The aim is to identify the number of layers for which the minimum direct gap of WMo2S6 (Cm) equals 0.926 eV to within 0.040 eV. This is addressed by calculations with the unnamed plane-wave code at the PBE+D3(BJ) level. Only the settings 1, 2, 3 and 4 layers could be sampled in the runs.

The first calculation, at 2 layers, gives 1.174 eV. A second run is required because the first value lies above the target and a single point does not indicate the direction. At 3 layers, 1.004 eV is obtained.

The change moved the result towards the target without reaching it, so the setting is advanced further to 4 layers. This gives 0.905 eV. This is within the tolerance of the target, 0.926 eV, and the search was ended after three runs.